Finding a target maximum zone-centre phonon frequency without LO shift among crystals that contain germanium

The target is a maximum zone-centre phonon frequency without LO shift of 223.0 cm⁻¹, with a tolerance of 20.0 cm⁻¹. The candidates are 10 crystals that contain germanium. The maximum zone-centre phonon frequency without LO shift comes from PBE+D3(BJ) calculations in GPAW, one crystal at a time.

The bulk moduli of the candidates come from earlier calculations. They are as follows.

```
candidate,bulk modulus (GPa)
GeSeS (P-3m1),39.67
NaGe3 (Cu3Au type),55.48
GeSnSe2S2 (Pm),38.00
GeSnSe2S2 (P2/m),38.66
GeSeS (C2/m),39.09
ZnGeBr6 (R3),16.68
Ge2P2Te (P-3m1),48.47
Ge2CO2 (I-4m2),66.02
Si4GeC7 (P-6),104.13
GeSnSe4 (P-3m1),37.16
```

Earlier results for crystals that contain germanium show that a higher bulk modulus mostly goes with a higher maximum zone-centre phonon frequency without LO shift. This guides the choice of candidates.

The first candidate is Ge2CO2. Its maximum zone-centre phonon frequency without LO shift comes out at 791.6 cm⁻¹. Above the target. The search turns to ZnGeBr6, whose bulk modulus is 16.68 GPa, a lower value. Its result is 237.2 cm⁻¹. The search ends with this crystal, after two runs. Its result is within the tolerance.